Which of 11 crystals that contain oxygen has a band gap of 4.7 eV, within 0.1 eV? To find out, the band gap was calculated for one candidate after another with LDA in the unnamed plane-wave code.

The mean atomic mass was already available for all the candidates and is listed below.

```
candidate  structure  mean atomic mass (u)
V2O5            C2/c                  26.0
WO3            Pm-3m                  58.0
SrZrO3          Pnma                  45.4
BaTiO3        C222_1                  46.6
MgO              P-1                  20.2
In2CdO4       spinel                  58.0
CO2             Cmce                  14.7
MgO             P3m1                  20.2
MgO2H2         P-3m1                  11.7
SnO2        I4_1/amd                  50.2
SrTiO3        I4/mcm                  36.7
```

For crystals that contain oxygen, earlier results suggest that a higher mean atomic mass usually goes with a smaller band gap. This trend helped to decide which candidate to try next. First, MgO (P-1) was calculated, and the result is 3.1 eV. The value is below the target, so the next candidate has a lower mean atomic mass. This is MgO2H2 (11.7 u), which gives 4.7 eV. Since this is within the tolerance, the search ended here with the crystal that was being looked for, having needed two runs.